Finding the share of Ga replaced by Sc that gives Al2Ga3InN6 (Cm) a chosen band gap

Aim: find the share of Ga replaced by Sc at which Al2Ga3InN6 (Cm) has a band gap of 2.413 eV, within 0.040 eV. Method: PBE, run in the unnamed code. Runs are possible only at 0, 33.3, 66.7 and 100 %.

First run at 33.3 %: the result is 1.864 eV. That is too low, and one run does not show which way to go. A second run at 66.7 % gives 2.306 eV.

That moved towards the target without reaching it, so the next run goes further, to 100 %. It gives 2.423 eV. This is close enough, and the search ends.